We search for the pressure that brings the density of ZrO2 (fluorite) to 6.25 g/cm³ within 0.01 g/cm³, using PBE in VASP 6.6.1. The available runs cover 0, 1.5, 3 and 6 GPa and no settings in between.

At 3 GPa, the first run yields 6.18 g/cm³.
The current result is too low, and pressure raises the density. The search therefore tries 6 GPa next and obtains 6.25 g/cm³.
The result lies within the tolerance, which ends the search after two runs.